## Target Fermi velocity of LaS (rock salt) and the corresponding pressure

At what pressure does LaS (rock salt) have a Fermi velocity of 7.066 ×10⁵ m/s, within 0.010 ×10⁵ m/s? This is determined by calculation, using PBE in GPAW 26.7.0. Only the settings 0, 1, 2 and 3 GPa are available for calculation.

The first run, at 0 GPa, gives 6.799 ×10⁵ m/s.
The initial run was made at a limit of the range, and its value is below the target. With only one side left to explore, the next run is 1 GPa. The result is 6.891 ×10⁵ m/s.
A straight line through the last two runs suggests 2.9 GPa. The nearest setting that can be used is 3 GPa, giving 7.061 ×10⁵ m/s.
The target is met at 3 GPa, with 7.061 ×10⁵ m/s. The search took three runs.

The runs described above are listed below in the order in which they were carried out.

```
pressure (GPa)	mean Fermi velocity (×10⁵ m/s)
0	6.799
1	6.891
3	7.061
```